### Search among crystals of space group I2_12_12_1 for a crystal with a given effective hole mass

Among 12 crystals of space group I2_12_12_1, a crystal with an effective hole mass of 0.5 mₑ, within 0.1 mₑ, was sought. Candidates were calculated one after another using PBEsol in GPAW.

The following values of band gap, one per candidate, came from earlier calculations.

\begin{tabular}{lr}
\hline
candidate & band gap (eV) \\
\hline
ZrSiGeN4 & 2.6 \\
AlGaSbAs & 0.7 \\
MgSnAsP & 0.9 \\
ZrHfSiN4 & 1.3 \\
MgZnSiO4 & 3.4 \\
NaInTeS & 1.6 \\
LiGaSeS & 2.5 \\
GaAgSeS & 0.6 \\
ZnSnAsP & 0.3 \\
AlCuTeS & 0.7 \\
MgGeAsP & 1.2 \\
BeGeAsP & 0.6 \\
\hline
\end{tabular}

Candidates were picked using a trend seen in earlier results for crystals of space group I2_12_12_1, where those with a larger band gap mostly showed a larger effective hole mass.

AlGaSbAs was calculated first and gave 0.1 mₑ. The value was too low. The search moved to a larger band gap with MgGeAsP (1.2 eV), which gave 0.2 mₑ. A straight line through the last two results put the target at a band gap of about 2.7 eV. Of the remaining candidates, ZrSiGeN4 came nearest, with 2.6 eV, and it gave 0.9 mₑ. The last two results, joined by a straight line, suggested a band gap of about 1.8 eV. The next run was therefore for NaInTeS, at 1.6 eV, and gave 0.4 mₑ. This crystal met the tolerance, and the search ended with it. In total, four runs were made.